**Looking through films with (001) faces that contain oxygen for a set value of electron affinity**

The question is which of 11 films with (001) faces that contain oxygen has an electron affinity of 5.88 eV, to within 0.10 eV. The electron affinity is calculated for one candidate at a time with PBEsol in CP2K. The band gap of each candidate is known from earlier calculations:

| candidate | crystal structure | film | band gap (eV) |
|---|---|---|---|
| SiO2(001) | P4_32_12 | 5.3 Å | 3.22 |
| ScInO3(001) | C2/m | 13.1 Å | 2.69 |
| GeO2(001) | rutile | 7.2 Å | 0.34 |
| ZrTiO4(001) | P2_1 | 10.2 Å | 2.65 |
| SnO2(001) | rutile | 4.8 Å | 0.26 |
| NiWO4(001) | P2/c | 7.4 Å | 0.34 |
| TiGe2O6(001) | C2/c | 10.5 Å | 2.70 |
| Sn3Se2O4(001) | – | 8 Å, Se at the surface | 0.55 |
| ZrGeO4(001) | I4_1/a | 7.9 Å | 3.69 |
| BaSnPbO4(001) | – | 13 Å, Pb at the surface | 2.33 |
| Ba2PbO4(001) | I4/mmm | 13.3 Å | 1.58 |

Earlier results for films with (001) faces that contain oxygen show that those with a larger band gap mostly have a smaller electron affinity, which guides the choice here. We begin with Sn3Se2O4(001). Its electron affinity is calculated as 5.33 eV. The value falls short, so we pick SnO2(001), with a smaller band gap of 0.26 eV. Result: 5.85 eV. This crystal is the one sought, and the search ends.